### Determination of the pressure at which PHF2 (P2_12_12_1) reaches a specified density

This entry records the search for the pressure at which the density of PHF2 (P2_12_12_1) reaches 2.605 g/cm³, within 0.030 g/cm³. Each run is an r2SCAN+D3(BJ) calculation performed in VASP 6.6.1. Calculations are available only at the following settings: 0, 1.5, 3 and 6 GPa.

A first calculation at 6 GPa returns 2.981 g/cm³. So far the result is too high. It is known that pressure raises the density. The search therefore moves to 1.5 GPa, which yields 2.596 g/cm³. This is close enough to the target of 2.605 g/cm³ to satisfy the tolerance. The search therefore ends, having required two runs. If the runs are interpolated, a value of precisely 2.605 g/cm³ corresponds to a setting of approximately 1.61 GPa.